At which biaxial strain in the (100) plane does the minimum direct gap of Ba2TaBiO6 (Pmm2) come to 2.31 eV, give or take 0.02 eV? We answer this with PBE runs in VASP. The available settings are limited to 0, +1.5, +3 and +4.5 %, and the answer must be sought among these.

Run 1 at 0 % gives 2.36 eV.

Since the first run already used an extreme setting and its value was too high, the search can only move one way. +1.5 % is next and gives 2.28 eV.

The target of 2.31 eV falls between the results for 0 % and +1.5 %, two neighbouring settings, but neither is within the tolerance. The closest is +1.5 %, at 2.28 eV. A straight line between the two results reaches 2.31 eV at about +0.9 %.